Searching films with (10-10) faces for a target ionisation energy

The aim is to find, among 10 films with (10-10) faces, one whose ionisation energy is 6.39 eV to within 0.06 eV. Each candidate is calculated in turn with HSE03, using VASP. The geometries come from an earlier relaxation with PBEsol.

Earlier calculations give the band gap of each candidate, listed below.

```
candidate               crystal structure                    film  band gap (eV)
Al2Ga2In2Sb3As3(10-10)                  –  7 Å, Sb at the surface           0.62
CdTe(10-10)                      wurtzite                  11.9 Å           1.88
SiC(10-10)                         P6_3mc        10.7 Å, H-capped           3.33
Pb3SeS2(10-10)                      P-3m1                  14.6 Å           1.11
AlAs(10-10)                      wurtzite                  17.4 Å           2.03
InAs(10-10)                      wurtzite                  14.9 Å           0.92
AlF3(10-10)                          R-3c                   7.1 Å           8.00
MgO(10-10)                       wurtzite                   8.6 Å           4.07
HgTe(10-10)                      wurtzite                  12.0 Å           0.83
CuH(10-10)                       wurtzite                  12.2 Å           1.21
```

Past results for films with (10-10) faces point the way: a larger band gap has mostly come with a higher ionisation energy, and the choice follows from that. We start with HgTe(10-10), which gives an ionisation energy of 5.15 eV. Below the target. AlAs(10-10) has a larger band gap, 2.03 eV, and gives 5.67 eV. The linear estimate from the last two results is a band gap of about 3.69 eV. We take SiC(10-10), at 3.33 eV the nearest one left, and get 5.49 eV. With SiC(10-10), the result went the wrong way despite the rule of thumb. The band gap is not the whole story, but we continue. As the value fell short of the target, the next candidate was MgO(10-10), whose band gap was larger at 4.07 eV. The result was 6.40 eV. This crystal meets the requirement, which finishes the search after four runs.